## Al3In2P5 (R3m): the biaxial strain in the (10-10) plane required for a given mean nearest-neighbour distance

The question was at which biaxial strain in the (10-10) plane the mean nearest-neighbour distance of Al3In2P5 (R3m) reaches 2.401 Å, within 0.002 Å. It was answered by calculations with r2SCAN in VASP. Runs can only be carried out at the following settings: -1.5, -0.75, 0, +0.75 and +1.5 %.

At 0 %, the first run gave 2.410 Å. It is known that stretching a crystal usually moves its atoms apart. With the current value too high, the search was therefore moved to -0.75 %, where 2.400 Å was found. This agrees with the target of 2.401 Å within the tolerance. In total, two runs were made.